The question for this part of the work was which of 11 crystals that contain scandium reaches a mean nearest-neighbour distance of 2.260 Å, within 0.060 Å. We answered it with PBE calculations in CP2K 2026.2, one candidate after another. The table below gives the mean atomic mass of each candidate, which was known before the search began.

```json
[
  {"candidate": "ScNbC2", "structure": "R-3m", "mean atomic mass (u)": 40.47},
  {"candidate": "YScMn2O6", "structure": "P-3m1", "mean atomic mass (u)": 33.97},
  {"candidate": "MgSc", "structure": "CsCl type", "mean atomic mass (u)": 34.63},
  {"candidate": "Sc2InF9", "structure": "Cmmm", "mean atomic mass (u)": 31.31},
  {"candidate": "ScB2N3", "structure": "P3m1", "mean atomic mass (u)": 18.10},
  {"candidate": "Sc2GeTe2Se2", "structure": "Pmm2", "mean atomic mass (u)": 82.24},
  {"candidate": "Sc3AlB2N6", "structure": "Cm", "mean atomic mass (u)": 22.29},
  {"candidate": "ScTaGe2Te2", "structure": "P4mm", "mean atomic mass (u)": 104.39},
  {"candidate": "Y2ScInN4", "structure": "Pmmm", "mean atomic mass (u)": 49.20},
  {"candidate": "Sc2B2S5O", "structure": "C2", "mean atomic mass (u)": 28.78},
  {"candidate": "Na3ScI6", "structure": "Fm-3m", "mean atomic mass (u)": 87.53}
]
```

The selection was guided by the trend seen earlier for crystals that contain scandium, in which a higher mean atomic mass mostly comes with a larger mean nearest-neighbour distance.

We began with Y2ScInN4 and obtained a mean nearest-neighbour distance of 2.359 Å. That was higher than wanted, so the search continued with ScNbC2, which has a lower mean atomic mass at 40.47 u. Its result was 2.252 Å. The search therefore stopped with this crystal as the one being looked for.